For 12 single layers, the task is to find one whose ionisation energy equals 7.1 eV within 0.1 eV, by calculating the ionisation energy of single candidates in GPAW with HSE06@PBE. These calculations start from structures relaxed with a different method, PBE+D3(BJ).

The band gap of each candidate is known from earlier calculations and is listed below.

```json
[
  {"candidate": "ZnCd3Se4", "band gap (eV)": 2.88},
  {"candidate": "AlAgCl4", "band gap (eV)": 4.77},
  {"candidate": "SrPbI2Br2", "band gap (eV)": 3.57},
  {"candidate": "ZnCd2Cl6", "band gap (eV)": 5.37},
  {"candidate": "As2Te3", "band gap (eV)": 1.04},
  {"candidate": "AlB3P2N2", "band gap (eV)": 2.68},
  {"candidate": "Bi4TeSe5", "band gap (eV)": 1.42},
  {"candidate": "AlCl3", "band gap (eV)": 7.02},
  {"candidate": "InAgI4", "band gap (eV)": 1.63},
  {"candidate": "In2Te5", "band gap (eV)": 1.65},
  {"candidate": "Hf4PtSe2S8", "band gap (eV)": 1.61},
  {"candidate": "NaNbCl6", "band gap (eV)": 3.93}
]
```

Earlier results for single layers show that those with a larger band gap mostly have a higher ionisation energy. This is used to guide the choice of candidates. ZnCd2Cl6 was calculated first and yielded 8.9 eV. To bring the value down, the search moved to a smaller band gap: ZnCd3Se4, with 2.88 eV, gave 6.7 eV. A linear estimate from the last two points places the target near a band gap of 3.33 eV. The closest remaining candidate is SrPbI2Br2, at 3.57 eV, which yielded 7.1 eV. The target of 7.1 eV is thereby met within the tolerance, and this crystal is identified as the one sought.